### Locating a target formation energy within crystals that contain magnesium

Target: formation energy of -2.333 eV/atom, tolerance 0.090 eV/atom. Candidates: 12 crystals that contain magnesium. Method: PBE. Program: VASP 6.6.1. Calculations are made one candidate at a time. Values of volume per atom for all candidates are available from earlier calculations and are given in the table.

```
candidate    structure  volume per atom (Å³)
MgZn2SbP          P4mm                  22.4
MgWH2O5            P-1                  12.4
Mg3ZnS4          P-43m                  22.3
MgCd2Te2S         Imm2                  31.6
MgBeSe4         P2_1/c                  20.1
RbMgCl3       P6_3/mmc                  28.0
MgZn5As4         P-42m                  21.5
MgAlInO4          Imma                  11.5
Mg2ZrHfO6           R3                  11.8
Mg4CdO5           I4/m                  10.5
MgHfZn3O6          R3m                  12.2
Mg2Zn2HgTe5        R3m                  32.9
```

Earlier results for crystals that contain magnesium show that those with a larger volume per atom mostly have a higher formation energy. This guides the choice of candidates. The search begins with MgZn2SbP, which gives -0.083 eV/atom. The value is too high. Mg4CdO5, with its smaller volume per atom of 10.5 Å³, is calculated next and yields -2.323 eV/atom. This crystal meets the criterion, which concludes the search.